For WMoS4 (P-6m2), we search for the biaxial strain in the (0001) plane that brings the band gap to 0.596 eV within 0.020 eV. Each run is a rev-vdW-DF2 calculation in CP2K 2026.2. Only the settings -1, 0, +1 and +2 % can be computed, and the search is restricted to these values.

The search begins at −1 %, with a result of 0.929 eV. Because the first run already sat at the end of the range and came out too high, every remaining setting lies on one side of it. We therefore continued with +1 % and obtained 0.788 eV. Still short of the target, though the direction is right. A run at +2 % gives 0.604 eV. Since this is within the tolerance, we stop here.